For AlTl3 (P-6m2), we search for the pressure that brings the mean nearest-neighbour distance to 3.1919 Å, allowing a deviation of 0.0020 Å. All runs use PBE in SIESTA. Only the following settings are available for runs: 0, 0.5, 1 and 2 GPa.

The run at 0 GPa comes first and gives 3.2392 Å. Because pressure usually brings the atoms closer together, a result that is too high points toward 0.5 GPa. Running at 0.5 GPa, we obtain 3.2262 Å.

If the value changes linearly, the target lies at about 1.82 GPa. So we take 2 GPa, the nearest setting, and find 3.1925 Å. Since this is within the tolerance, the search is finished after three runs.